# Volume per atom of InBi2SbTe6 (Cm) as a function of share of Te replaced by Se

For InBi2SbTe6 (Cm), the share of Te replaced by Se is sought at which the volume per atom equals 27.8 Å³, with a tolerance of 0.2 Å³. The values are obtained from calculations with PET-OMat-S+D3(BJ) in UPET 0.3.1. Results can be obtained at 0, 33.3, 50, 83.3 and 100 %, and at no other settings.

The search begins at 100 %, where the result is 27.1 Å³. The search began at the edge of the range of settings, where the computed value proved too low. All remaining candidates lie on a single side, and among them 50 % is examined next, with a result of 29.7 Å³.

A linear estimate based on the last two results places the target near 87 %. The run is therefore made at 83.3 %, the closest available setting, and yields 28.3 Å³. No available setting reproduces the target of 27.8 Å³ within the tolerance. It lies between the results for the neighbouring settings 83.3 % and 100 %, of which 83.3 % comes closer, giving 28.3 Å³. A straight line through the two results reaches the target at approximately 90 %.